Which of these 11 crystals of three elements has an elastic constant C12 of 55 GPa, within 4 GPa? We find out by calculating one candidate after another with PBE in the unnamed plane-wave code.

Earlier calculations give the volume per atom for each candidate, as follows.

\begin{tabular}{lrr}
\hline
candidate & structure & volume per atom (Å³) \\
\hline
In4AuPt & R-3m & 23.643 \\
Ge3Sn3N8 & P-6 & 14.714 \\
Li2TiF6 & P4\_2/mnm & 11.205 \\
Ni2CuSn & Heusler & 13.445 \\
GeSn3C2 & I-4m2 & 20.334 \\
Ga4P3N & R3m & 18.561 \\
GaInSb2 & R3m & 33.321 \\
TiWSi2 & P-6m2 & 14.996 \\
MgMnO3 & R-3 & 9.916 \\
Al2AsP & P3m1 & 22.142 \\
ZrHf5N6 & P-62m & 11.841 \\
\hline
\end{tabular}

In earlier results for crystals of three elements, volume per atom and elastic constant C12 mostly move in opposite directions: a larger volume per atom, a lower elastic constant C12. That tells us where to look.

1. The first run, for ZrHf5N6, gives 142 GPa.
2. Above target. Next is In4AuPt, with a larger volume per atom of 23.643 Å³. Result: 53 GPa.

This crystal meets the condition, and the search ends here.